It was to be determined at which share of As replaced by Sb the lattice parameter c of Ga2In2As3P (Pmm2) comes to 12.1154 Å within 0.0400 Å. Calculations were performed with VASP at the PBE level. The accessible settings are restricted to 0, 16.7, 50, 83.3 and 100 %, and no runs are possible at any other value.

The search was started at 50 %. The result was 12.2074 Å.

With the value above the target and only one run available, a second point was required. At 16.7 %, 11.9949 Å was obtained.

No setting reaches the target within the tolerance. The target of 12.1154 Å lies between the results for the neighbouring settings 16.7 % and 50 %, but neither result is close enough. The closest is obtained with 50 %, at 12.2074 Å. A straight line between the two results reaches the target at about 36 %.